This section searches 12 crystals of space group P3m1 for a crystal with a volume per atom of 20.0 Å³, allowing a deviation of 0.7 Å³. Calculations with GFN1-xTB in tblite are carried out for one candidate after another. The mean atomic mass of each candidate is already known and is listed in the table below.

```
candidate   mean atomic mass (u)
TaSi4C5                       35
Ga5BAs6                       67
In6SbP5                       80
Al6SbAs2P3                    44
B4PN3                         15
B4AsN3                        20
Si5Ge7                        54
Si2GeSn                       62
Si4Ge3C                       43
AlIn3P4                       62
B4SbN3                        26
W3MoSeS7                      79
```

For crystals of space group P3m1, earlier results show a general trend: where the mean atomic mass is higher, the volume per atom is mostly larger. This trend guides the choice. The first calculation is made for In6SbP5 and yields 27.7 Å³. The result lies above the target, so the search turns to Si5Ge7, whose mean atomic mass of 54 u is lower. Its calculated value is 23.3 Å³. A straight line fitted to the previous two results reaches the target at a mean atomic mass of about 34 u. Of those not yet calculated, TaSi4C5 (35 u) comes nearest and yields 11.8 Å³. A linear estimate from the last two results suggests a mean atomic mass of roughly 49 u. The closest remaining candidate is Al6SbAs2P3 (44 u), which yields 22.0 Å³. A straight line through the last two results places the target at a mean atomic mass of about 42 u. Of the remaining candidates, Si4Ge3C comes nearest, with 43 u, and it gives 20.0 Å³. This crystal meets the target of 20.0 Å³ within the tolerance, and the search ends after five runs.